Matching a desired volume per atom across crystals of four elements

Calculations with SevenNet 0.13.0 at the SevenNet-l3i5 level were carried out candidate by candidate to find which of 11 crystals of four elements has a volume per atom of 12.659 Å³ within 0.600 Å³.

Each candidate's mean atomic mass, known in advance, is listed below.

```
candidate           mean atomic mass (u)
Li4Al3GaO8 (P1)                       19
SiSnPbC (P3m1)                        92
Ba3ZrTi2O9 (P4mm)                     50
CaSc2HfO6 (R32)                       40
CdSnSeS (R3m)                         86
BaSrIrO4 (I4mm)                       69
HfRuPb2O6 (Fm-3m)                     79
MgInHC (P4/mmm)                       38
K2NbAgS4 (Fddd)                       51
ZrTiPb2O6 (P4/mcc)                    65
Ga2TeSeS (Cc)                         76
```

Earlier results for crystals of four elements show that those with a higher mean atomic mass mostly have a larger volume per atom. This guides the choice among the candidates.

Calculated first, SiSnPbC has a volume per atom of 22.675 Å³. As the result is too high, K2NbAgS4 was taken next because of its lower mean atomic mass, 51 u, and it gives 29.182 Å³. Contrary to the rule of thumb, the result for K2NbAgS4 moved away from the target, which shows that the mean atomic mass alone does not determine the outcome. With the result above the target, we turned to Li4Al3GaO8, whose mean atomic mass of 19 u is lower, and found 10.644 Å³. As the result is too low, MgInHC was taken next because of its higher mean atomic mass, 38 u, and it gives 12.756 Å³. As this value agrees with 12.659 Å³ within the tolerance, this is the crystal sought, and the search ends here.